# Target maximum gap near the Fermi level among indium-doped crystals

One candidate at a time, LDA calculations in VASP 6.6.1 give the maximum gap near the Fermi level of 15 indium-doped crystals, until one reaches 1.625 eV within 0.100 eV.

Each candidate's change in volume per atom, as obtained in earlier calculations, is given in the table.

\begin{tabular}{lrrr}
\hline
candidate & crystal structure & defect & change in volume (\%) \\
\hline
Mg2ZnO3 & P3m1 & In-doped, cell of 36 atoms & 2.532 \\
TiGeC2 & P6\_3mc & In-doped, cell of 32 atoms & 2.039 \\
MgGeN2 & Pna2\_1 & In-doped, cell of 32 atoms & 2.650 \\
ZnGeP2 & I-42d & In-doped, cell of 40 atoms & 1.444 \\
MgGa2O4 & spinel & In-doped, cell of 28 atoms & 3.739 \\
SnSiO4 & Cmmm & In-doped, cell of 24 atoms & 1.351 \\
Al2O3 & R-3 & In-doped, cell of 40 atoms & 3.394 \\
GaAlSb2 & P-4m2 & In-doped, cell of 32 atoms & 1.222 \\
Cd6TeSe5 & R3 & In-doped, cell of 24 atoms & 1.268 \\
Mg3Zn2O5 & C2/m & In-doped, cell of 30 atoms & 4.233 \\
HfGeO4 & Cmmm & In-doped, cell of 24 atoms & 4.096 \\
BaZrO3 & cubic perovskite & In-doped, cell of 35 atoms & -0.194 \\
BaCdAsF & P4/nmm & In-doped, cell of 32 atoms & 0.756 \\
ZnCdSe2 & R3m & In-doped, cell of 28 atoms & 2.927 \\
Si3N4 & I-43d & In-doped, cell of 28 atoms & 4.514 \\
\hline
\end{tabular}

Among indium-doped crystals, a larger change in volume per atom has mostly gone with a larger maximum gap near the Fermi level in earlier results. The search uses this as a guide.

The search begins with In-doped TiGeC2, at 0.651 eV. The result is too low. Next is In-doped Al2O3, whose change in volume per atom is larger (3.394 %), giving 5.279 eV. A straight line through the last two results puts the target at a change in volume per atom of about 2.324 %. Of those left, In-doped Mg2ZnO3 comes nearest (2.532 %) and gives 1.247 eV. Linear estimation from the last two results suggests a change in volume per atom near 2.613 %. Among the remaining crystals, In-doped MgGeN2 with 2.650 % is closest and gives 2.496 eV. Search outcome: none found. The rule guiding the search, together with the values obtained so far, points to a change in volume per atom from 2.532 % to 2.650 %. None of the remaining candidates lies in this interval. The nearest value, 1.247 eV, was obtained for In-doped Mg2ZnO3.